The task is to find the strain along [0001] under uniaxial stress at which the minimum optical phonon frequency of NbB2 (P6/mmm) reaches 442.56 cm⁻¹, within 1.00 cm⁻¹. Calculations with PBEsol in VASP answer it. Settings are fixed in advance. They are -2, 0, +1 and +2 %, and runs are possible at these only.

First run: at +1 %, the value is 430.29 cm⁻¹.

The value is below the target. One run does not show which way to go. So a second run is made at +2 %, giving 421.03 cm⁻¹.

The last two runs define a straight line. It meets the target near −0.3 %. The run is made at 0 %, the nearest setting, and gives 436.24 cm⁻¹.

The last step went the right way. It did not go far enough. The next run is at −2 %. It gives 442.65 cm⁻¹.

This is within the tolerance. The search ends.

All runs are collected below. The order is the order of calculation.

```
strain (%)  min. optical phonon at Γ (cm⁻¹)
1                                    430.29
2                                    421.03
0                                    436.24
−2                                   442.65
```